The minimum direct gap of CaBrCl (P2/m) should come to 4.51 eV, within 0.01 eV. Calculations in SIESTA 5.4.2 with PBE+D3(BJ) show at which biaxial strain in the (001) plane this happens. Runs are possible only at -2.4, -1.2, 0, +1.2 and +2.4 %.

At +1.2 %, the first result is 4.70 eV. This exceeds the target, but one result cannot say which way to move. A second run at -1.2 % gives 4.58 eV. The last two runs, joined by a straight line, point to about -2.6 %. The next run, at -2.4 %, the nearest available setting, gives 4.51 eV. This meets the target of 4.51 eV within the tolerance, and the search stops.